Which biaxial strain in the (001) plane gives HfTiSi2O8 (I-4m2) a density of 5.41 g/cm³, to within 0.02 g/cm³? PET-OMat-S runs in UPET 0.3.1 settle this. Runs are possible only at the following settings: -2.4, -1.2, 0, +1.2 and +2.4 %.

At +2.4 % the first run gives 5.23 g/cm³. +1.2 % is chosen next, because the value is too low and stretching a crystal usually lowers its density. It gives 5.32 g/cm³. A linear estimate from the last two runs gives about 0.0 %. The next run uses the nearest setting, 0 %, and gives 5.41 g/cm³. This lies within the tolerance of the target, so no further run is needed. Total: three runs.